Finding the strain along [100] under uniaxial stress at which TiTaNb2C4 (P2/m) reaches a target volume per atom

The aim of this numerical experiment is to find the strain along [100] under uniaxial stress at which the volume per atom of TiTaNb2C4 (P2/m) reaches 11.282 Å³, within 0.010 Å³, using PBE calculations in VASP 6.6.1. Runs are available at 0, +1.5, +3 and +4.5 % and at no other setting.

Starting at 0 %, we obtain 11.001 Å³.

As the current result is too low and stretching a crystal usually gives it more volume, the search continues on the side this indicates, with +1.5 %. That run gives 11.090 Å³.

The linear estimate from the last two runs places the target at roughly +4.7 %, so the next run is made at +4.5 %, the nearest setting available. It gives 11.277 Å³.

The result therefore agrees with the target of 11.282 Å³ within the tolerance, and no further runs are needed.